### Finding the number of layers at which WMoTe4 (Cm) reaches the wanted minimum direct gap

For WMoTe4 (Cm), I look for the number of layers at which the minimum direct gap comes to 1.07 eV, within 0.01 eV, using vdW-DF2 in SIESTA. These values use structures that I first relax with r2SCAN+D3(BJ). I can run the calculations at 1, 2, 3 and 4 layers and at no other settings.

At 4 layers, the first run comes out at 0.89 eV. A value below the target came from the very first run, which used an extreme setting. Only the settings on the opposite side are left, and 2 layers is tried next, giving 1.01 eV. Since the last step goes the right way without getting there, I try 1 layer, further on, and get 1.07 eV. This lies within the tolerance, so I stop the search.

Here are all of those runs in one table, in the order I made them.

```
layers,minimum direct gap (eV)
4,0.89
2,1.01
1,1.07
```